**Selecting a crystal with a target shear modulus from crystals of space group Pm that contain phosphorus**

This section seeks, among 9 crystals of space group Pm that contain phosphorus, a crystal whose shear modulus equals 46.34 GPa to within 2.00 GPa, with each candidate calculated in turn using PBE as implemented in VASP. The table below gives the formation energy of the candidates, taken from earlier calculations.

```
candidate     formation energy (eV/atom)
AlIn3As3P                        -0.2958
Al4PN3                           -0.9848
Al3GaSb2AsP                      -0.2860
Al4AsP3                          -0.3059
Al2Ga2Sb2AsP                     -0.2493
Al2AsP                           -0.5536
Al2Ga3InP6                       -0.4481
Al3BP2N2                         -0.6671
AlInSbP                          -0.2011
```

Previous results for crystals of space group Pm that contain phosphorus suggest an opposing trend: where the formation energy is higher, the shear modulus is mostly lower, and the search draws on this.

1. The search opens with Al4AsP3, for which the shear modulus comes to 41.17 GPa.
2. Since this is too low, a crystal with a lower formation energy is taken next: Al2Ga3InP6, with a formation energy of -0.4481 eV/atom, which gives 45.66 GPa.

This is accordingly the crystal that the search set out to find.